Tuning the density of RbN3 (P4/mmm) by biaxial strain in the (100) plane

The question addressed here is at which biaxial strain in the (100) plane the density of RbN3 (P4/mmm) equals 2.58 g/cm³ to within 0.01 g/cm³. Calculations with PET-MAD-S 1.6 in UPET are used to answer it. The available runs are restricted to the settings -1.5, 0, +1.5 and +3 %.

The search starts at -1.5 %, where the result is 2.75 g/cm³. As the current value is too high and stretching a crystal usually lowers its density, the search moves to +1.5 %. The result there is 2.64 g/cm³. The last two results, joined by a straight line, reach the target at roughly +3.1 %. At +3 %, the nearest available setting, the result is 2.58 g/cm³. With this result the target of 2.58 g/cm³ is met within the tolerance, and the search ends.